Which of 8 films with (100) faces that contain germanium has an electron affinity of 3.581 eV, within 0.050 eV? To answer this, the electron affinity is calculated with LDA in SIESTA for one candidate after another. Structural relaxation was done in advance with PBE, and these calculations start from the relaxed structures. From earlier calculations, the band gap is already known for each candidate. The values are as follows.

| candidate | crystal structure | film | band gap (eV) |
|---|---|---|---|
| Si5Ge(100) | Imm2 | 7.8 Å, H-capped | 1.129 |
| Ge4Se5S3(100) | C2 | 5.1 Å | 0.724 |
| SiGe5(100) | I-4m2 | 8.1 Å, H-capped | 0.982 |
| Si3Ge2C(100) | Imm2 | 3.6 Å | 0.819 |
| MgGeN2(100) | Pna2_1 | 5.6 Å | 1.442 |
| SiGe2Sn(100) | C2/m | 6.8 Å, H-capped | 0.154 |
| Ge3Sn(100) | Pmn2_1 | 4.2 Å, H-capped | 2.513 |
| Si3GeC2(100) | C2 | 10.2 Å | 0.197 |

The selection is guided by a trend seen in earlier results for films with (100) faces that contain germanium: a larger band gap mostly comes with a smaller electron affinity. A first calculation for SiGe2Sn(100) gives an electron affinity of 4.341 eV. This is too high, so the next candidate has a larger band gap: SiGe5(100), whose band gap is 0.982 eV. It gives 3.573 eV. This meets the target: SiGe5(100) gives 3.573 eV. In total, two runs were needed.